This search runs through 14 crystals of space group Pmm2 that contain silicon, one calculation at a time, until one has a longitudinal speed of sound of 5.4 km/s, within 0.1 km/s. All calculations use SevenNet-l3i5 in SevenNet. Each candidate comes with a known mean atomic mass, as listed here.

```
candidate  mean atomic mass (u)
Si7Sn                     39.41
SiGe                      50.36
ZrTiW2Si4                 77.39
Ti2VWSi4                  55.36
TiTaW2Si4                 88.60
Si7Ge                     33.65
Si7C                      26.08
Ti2TaWSi4                 71.61
TiNbW2Si4                 77.60
Ti2WMoSi4                 60.98
HfTiW2Si4                 88.30
Co6Si5Ge                  47.22
CoNiSiGe                  54.59
HfTi2WSi4                 71.30
```

Previous results for crystals of space group Pmm2 that contain silicon point to a pattern. Those with a higher mean atomic mass tend to have a lower longitudinal speed of sound, and this pattern steers the search.

The calculation for Co6Si5Ge, the first candidate, gives 6.1 km/s. The result is above the target. Turning to a crystal with a higher mean atomic mass, we pick Ti2WMoSi4 (60.98 u) and get 6.0 km/s. The last result lies above the target, which calls for a higher mean atomic mass. The candidate HfTi2WSi4, at 71.30 u, yields 5.4 km/s. This is close enough to the target of 5.4 km/s, so this crystal is the one the search was looking for, found after three runs.